Finding the biaxial strain in the (10-10) plane that gives InSe (R3m) a desired band gap

At which biaxial strain in the (10-10) plane does the band gap of InSe (R3m) come to 1.471 eV, within a tolerance of 0.006 eV? To answer this, a series of evGW0@r2SCAN calculations was run in VASP. The crystal structures used in these calculations had previously been relaxed with HSE06+D3. Calculations are available only at -2.4, -1.2, 0, +1.2 and +2.4 %, so the answer can be given only in terms of these settings.

The search begins at -1.2 %, where the calculation yields 1.400 eV. With the value too low and only one point available, it is unclear which way the setting should move, so a further run is made at +1.2 %, where the result is 1.454 eV. A straight line through the last two runs reaches the target at about +2.0 %. The nearest available setting is +2.4 %, which gives 1.472 eV. Since this agrees with the target of 1.471 eV within the tolerance, no further runs are needed.

The runs described above are collected in the table below, in the order in which they were carried out.

```
strain (%)  band gap (eV)
-1.2                1.400
1.2                 1.454
2.4                 1.472
```